The question is which strain along [001] under uniaxial stress brings the band gap of TaNbO5 (Pmm2) to 3.83 eV, within 0.01 eV. It is answered with HSE06@PBE in GPAW 26.7.0. Before these calculations, all structures had been relaxed with PBE. Values are available at -3, -2, -1 and 0 %. Other settings have no entries.

First run: at 0 %, 3.93 eV. The first result, from an end setting, was too high. Settings on one side are all that is left. We try -2 % next. The result is 3.73 eV. A linear estimate from the last two runs gives about -1.0 %. We run at the nearest setting, -1 %, and get 3.83 eV. The target is met at -1 %, with 3.83 eV, after three runs.